# Finding a crystal with a target effective electron mass among crystals of three elements

The task: find, among 13 crystals of three elements, a crystal whose effective electron mass comes within 0.06 mₑ of 0.89 mₑ. The unnamed code computes one candidate after the other with r2SCAN. All calculations start from crystal structures that r2SCAN+D3(BJ) has already relaxed. The table below shows the band gap of every candidate, taken from earlier calculations.

```
candidate        band gap (eV)
AlAuF4 (Cmmm)             0.92
Sn3SeS5 (R3)              1.57
ScAuF4 (Cmmm)             1.21
Al2PN (P-6m2)             1.03
GaAuF4 (Cmmm)             0.65
Hf3SeS5 (R3)              1.26
ScSiSe3 (R-3)             1.47
InAuF4 (Cmmm)             0.30
TaBr3O (C2/m)             2.12
ZnH6C2 (P2_1/c)           4.73
NbBr3O (C2/m)             1.61
B2PN (Amm2)               1.13
MgSn3O4 (Pmm2)            0.59
```

Among crystals of three elements, a larger band gap mostly goes with a larger effective electron mass, according to earlier results. The search uses this to pick its next candidate.

The first candidate is Hf3SeS5, and its effective electron mass comes out at 0.60 mₑ.

The result falls short. The next candidate, NbBr3O, has a larger band gap of 1.61 eV and yields 2.07 mₑ.

Since the value lies above the target, we choose ScSiSe3 for its smaller band gap, 1.47 eV. Its result is 0.90 mₑ.

The result meets the target of 0.89 mₑ, so this crystal is the answer.